There are 9 crystals that contain magnesium to choose from, and the goal is an effective electron mass of 0.338 mₑ within 0.005 mₑ. Candidates are calculated in turn with BLYP in SIESTA. These runs start from structures that had already been relaxed with PBEsol.

Earlier calculations already provide the band gap of all candidates:

```
candidate          band gap (eV)
MgScGaO4 (R3m)               3.4
MgZnAlGa3O8 (R3m)            3.3
MgGeO3 (R-3)                 3.9
MgSiO3 (R-3)                 6.3
Mg2GeO4 (P-3m1)              3.6
Mg2SnO4 (P-3m1)              2.2
Mg2AlGa3O8 (R-3m)            3.6
Mg2SiO4 (P-3m1)              4.9
MgPb6Se7 (R-3m)              0.4
```

In earlier results for crystals that contain magnesium, the band gap and the effective electron mass mostly rise together. A larger band gap therefore points to a larger effective electron mass, and that guides the choice. For MgZnAlGa3O8, the first candidate, the result is 0.288 mₑ. Too low. The next candidate is Mg2SiO4, whose band gap is larger at 4.9 eV, and it gives 0.409 mₑ. Linearly, the last two results point to a band gap near 4.0 eV. The next candidate is MgGeO3, whose band gap of 3.9 eV is nearest, and it gives 0.335 mₑ. With this result inside the tolerance, the search is complete after three runs.